This brief looks among 14 crystals that contain tin for one with an effective electron mass of 0.53 mₑ, with a tolerance of 0.03 mₑ. Runs use PBEsol in Quantum ESPRESSO, one candidate at a time.

The table below lists the minimum direct gap of every candidate, taken from earlier calculations.

<table>
<tr><th>candidate</th><th>structure</th><th>minimum direct gap (eV)</th></tr>
<tr><td>SnC</td><td>R3m</td><td>0.88</td></tr>
<tr><td>Li4Ti2SiSnO10</td><td>P-4m2</td><td>3.41</td></tr>
<tr><td>K2SnPbO3</td><td>C2</td><td>1.16</td></tr>
<tr><td>Sn2Pb4Bi2O13</td><td>Imm2</td><td>1.35</td></tr>
<tr><td>ZrGe2SnO8</td><td>Cmmm</td><td>1.80</td></tr>
<tr><td>SrCaSn2O6</td><td>I-42m</td><td>2.05</td></tr>
<tr><td>Zr2GeSnO8</td><td>Pmm2</td><td>0.97</td></tr>
<tr><td>Cs6ZnSnS6</td><td>Cm</td><td>1.94</td></tr>
<tr><td>ZnSnO3</td><td>R-3</td><td>1.52</td></tr>
<tr><td>Cs2SnF6</td><td>Fm-3m</td><td>5.72</td></tr>
<tr><td>Si3SnO8</td><td>P-4</td><td>3.97</td></tr>
<tr><td>CsRbSn2Cl6</td><td>P4/mmm</td><td>0.54</td></tr>
<tr><td>Si2SnPbO8</td><td>Cmmm</td><td>0.96</td></tr>
<tr><td>SiGeSn2O8</td><td>Imm2</td><td>1.68</td></tr>
</table>

Within crystals that contain tin, earlier results link a larger minimum direct gap to a larger effective electron mass in most cases. I let this steer the search.

The first candidate is Cs2SnF6, and its effective electron mass comes out as 0.72 mₑ. The result is above the target. Next is Si3SnO8, whose minimum direct gap is smaller at 3.97 eV. It gives 0.78 mₑ. Against the rule of thumb, Si3SnO8 moved the value away from the target. The minimum direct gap does not decide everything. Since the value exceeds the target, we choose a smaller minimum direct gap: Li4Ti2SiSnO10 (3.41 eV), which gives 2.19 mₑ. The run for Li4Ti2SiSnO10 goes against the tendency. Other factors besides the minimum direct gap matter. To come down, the next choice is CsRbSn2Cl6, whose minimum direct gap of 0.54 eV is smaller. It gives 0.13 mₑ. A straight line through the last two results puts the target at a minimum direct gap of about 1.10 eV. Of those left, K2SnPbO3 comes nearest (1.16 eV), and it gives 0.52 mₑ. This crystal meets the target, which ends the search after five runs.